# Crystals that contain scandium screened for a given effective hole mass

It is to be determined which of 12 crystals that contain scandium reaches an effective hole mass of 0.360 mₑ, with a tolerance of 0.050 mₑ. The calculations are run one candidate at a time in the unnamed code, with HSE06.

Values of minimum direct gap, known for each candidate from previous calculations, are summarised in the following table.

```
candidate,structure,minimum direct gap (eV)
ScAl3C3,P6_3/mmc,2.323
ScIn3C3,P6_3/mmc,1.113
ScInB2O6,R-3,6.301
ScAlIn2O6,C2/m,3.244
ScGaB2O6,R-3,6.673
LiScRhSb,F-43m,1.521
ScAlGa2O6,C2/m,3.610
La2ScAlO6,C2/m,5.570
Y2ScAlO6,C2/m,5.891
LuScB2O6,R-3,6.589
Lu2ScAlO6,C2/m,5.556
La2ScGaO6,C2/m,5.759
```

Among crystals that contain scandium, a larger minimum direct gap has mostly been found together with a larger effective hole mass in earlier results. The choice of the next candidate was guided by this.

LiScRhSb is calculated first, and its effective hole mass comes out as 0.293 mₑ. With the result below the target, ScAl3C3 is calculated next, as its minimum direct gap of 2.323 eV is larger. This yields 0.328 mₑ. This crystal is therefore the one that was sought, and the search ends after two runs.